**Finding the biaxial strain in the (10-10) plane at which Mg2Zn5O7 (R3m) reaches a target volume per atom**

We now ask at which biaxial strain in the (10-10) plane the volume per atom of Mg2Zn5O7 (R3m) reaches 12.09 Å³, to within 0.01 Å³, and we answer this with calculations using MACE-MPA-0+D3(BJ) in MACE 0.3.16. Here the choice is limited: a run can be performed at -0.5, 0, +0.5 and +1 %, and at no other setting.

At -0.5 %, the first calculation gives a value of 12.04 Å³.

So far the result is too low. Physics tells us that stretching a crystal usually gives it more volume, and following that hint we move to 0 %, where the value comes out at 12.09 Å³. This meets the target of 12.09 Å³ within the tolerance, which brings the search to an end.